Finding the pressure that gives K2Te (antifluorite) a chosen mean nearest-neighbour distance

This search uses r2SCAN in VASP 6.6.1 to find the pressure at which K2Te (antifluorite) reaches a mean nearest-neighbour distance of 3.469 Å within 0.010 Å. Keep in mind that the search is limited to the settings 0, 1, 2 and 4 GPa, because runs can only be carried out at these.

At 0 GPa, the starting point, the calculation yields 3.545 Å. The result so far is too high. Since pressure usually brings the atoms closer together, the next setting should lie on the side that corrects this, so we ran 2 GPa, which gave 3.418 Å. A linear estimate from the last two runs puts the target at roughly 1.2 GPa. The nearest setting available is 1 GPa, and the run there yields 3.473 Å. The value is within the tolerance, which completes the search after three runs.

The table below lists every run described above, in the order in which it was made.

| pressure (GPa) | mean nearest-neighbour distance (Å) |
|---|---|
| 0 | 3.545 |
| 2 | 3.418 |
| 1 | 3.473 |